This search looks for the strain along [100] under uniaxial stress that brings the band gap of Hg2IO (C2/c) to 0.74 eV (tolerance 0.01 eV). Calculations use optB88-vdW in VASP. Structures come from an earlier relaxation with PBE+D3(BJ). The available settings are limited to -0.8, 0, +0.8 and +1.6 %, and the answer must be sought among these.

At 0 % the first run comes out at 0.83 eV.

Too high so far. To see which direction helps, a second run at +0.8 %: 0.79 eV.

A straight line through the last two runs hits the target at about +1.80 %. The nearest available setting is +1.6 %, which gives 0.74 eV.

Close enough to 0.74 eV, so we're done.